Biaxial strain in the (111) plane required for a target basal-plane lattice thermal conductivity at 300 K in Li2Se (antifluorite)

The question is which biaxial strain in the (111) plane brings the basal-plane lattice thermal conductivity at 300 K of Li2Se (antifluorite) to 10.9 W/(m K), within 0.6 W/(m K). Calculations with PBEsol in GPAW answer it. Runs are available only at -2, -1, +1 and +2 %.

Run 1 at +1 % yields 9.8 W/(m K).

This is below the target. To find which way to go, a second run follows at -1 %. It gives 12.6 W/(m K). The search ends without a match. Settings -1 % and +1 % are adjacent and bracket the target of 10.9 W/(m K). Neither result is within tolerance. Closest: +1 %, with 9.8 W/(m K). A straight line between them gives about +0.2 %.